### Finding the pressure that gives AlCdS2Cl (P2/m) a target band gap

The aim of this search is to find the pressure at which the band gap of AlCdS2Cl (P2/m) reaches 1.041 eV, within 0.007 eV. The question is answered with LDA calculations in PySCF. Before these calculations, the structures were relaxed with a different method, r2SCAN. It should be kept in mind that the runs are restricted to the settings 0, 1.5, 3 and 4.5 GPa.

As a starting point, a run at 4.5 GPa yields 1.189 eV. The search began at one of the two extreme settings, and the value obtained there was too high. This leaves only the settings on a single side as options, and 3 GPa was run next. It gave 1.141 eV. A straight line through the last two results reaches the target at about −0.1 GPa. The nearest available setting is 0 GPa, which gives 1.040 eV. This result lies close enough to the target, so no further runs are needed.